### Finding the share of Se replaced by Bi that gives Ga2HgSe4 (I-4) a chosen lattice parameter c

The task here is to find the share of Se replaced by Bi that brings the lattice parameter c of Ga2HgSe4 (I-4) to 10.8628 Å, with a tolerance of 0.0300 Å. The answer comes from calculations with r2SCAN using the unnamed code. Calculations are available only at the following settings: 0, 5, 12.5 and 25 %.

A first run at 12.5 % yields 11.2547 Å. This is too high, and a single run does not show which way to go. So a second run is made at 5 %. It gives 10.9210 Å. The last step went the right way but not far enough, so the next run is at 0 %, further on. It gives 10.8490 Å. The search therefore ends after three runs, since the result is within the tolerance.